The task is to find which of 9 crystals of three elements has a maximum atomic spin moment of 4.2 μB, within 0.1 μB. The maximum atomic spin moment is calculated for one candidate at a time, with HISS in the unnamed plane-wave code.

The table shows the density of states near the Fermi level for each candidate. These values were obtained in earlier calculations.

```
candidate	structure	DOS within 0.2 eV of the Fermi level (states/eV per atom)
Mn2SiGe	P2_1	0.26
VPbO2	R-3m	0.08
MnAlNi2	Heusler	0.10
NiAgO2	R-3m	0.27
MnAlCu2	Heusler	0.26
TiAlCu2	P4/mmm	0.36
TiAlAg2	P4/mmm	0.34
VSnO2	R-3m	0.10
Fe2NiPt5	I4/mmm	0.29
```

For crystals of three elements, earlier results link density of states near the Fermi level and maximum atomic spin moment. A higher value of one mostly comes with a lower value of the other. The choice of candidates follows this.

The first run is for TiAlAg2. It gives 1.2 μB. The value is below the target. The next candidate should have a lower density of states near the Fermi level. MnAlNi2 has 0.10 states/eV per atom, and it gives 4.2 μB. This is within the tolerance. This crystal is the one sought.